**Selecting from crystals that contain arsenic by longitudinal speed of sound**

We search 12 crystals that contain arsenic for a longitudinal speed of sound of 4.5 km/s, within 0.1 km/s, calculating one candidate at a time with r2SCAN in the unnamed code.

From earlier calculations, the volume per atom of each candidate is already known, and the values are listed below.

| candidate | volume per atom (Å³) |
|---|---|
| Fe3As (Pm-3n) | 12.370 |
| NbAs (NiAs type) | 17.824 |
| GaAlAs2 (P3m1) | 22.827 |
| Ga3SbAs2 (I-4m2) | 24.705 |
| Al2BiAs (P-4m2) | 27.198 |
| Li4Zn4As3P (P-43m) | 16.723 |
| MgInAsSe (R3m) | 27.650 |
| MoAs (NiAs type) | 16.168 |
| TaAs2 (I4/mmm) | 16.629 |
| LiZnAs (half-Heusler) | 17.159 |
| Al2Ga4As3P3 (P1) | 21.546 |
| Ta2V2Si4As3P (I4mm) | 14.937 |

To decide which candidate to try, we rely on earlier results for crystals that contain arsenic, in which those with a larger volume per atom mostly have a lower longitudinal speed of sound.

1. TaAs2 is calculated first, and its longitudinal speed of sound is 4.9 km/s.
2. That is too high, so the next candidate should have a larger volume per atom: NbAs, with 17.824 Å³, which gives 5.5 km/s.
3. The result for NbAs moved away from the target, against the rule of thumb, so the volume per atom is not all that counts. The search continues nonetheless. Since the result is above the target, we turn to a crystal with a larger volume per atom, namely Ga3SbAs2 (24.705 Å³). It gives 4.7 km/s.
4. Taking the last two results as points on a straight line places the target at a volume per atom near 26.425 Å³. With 27.198 Å³, Al2BiAs is the nearest remaining candidate. It gives 4.5 km/s.

The search is thus finished after four runs, since this crystal is the one we set out to find.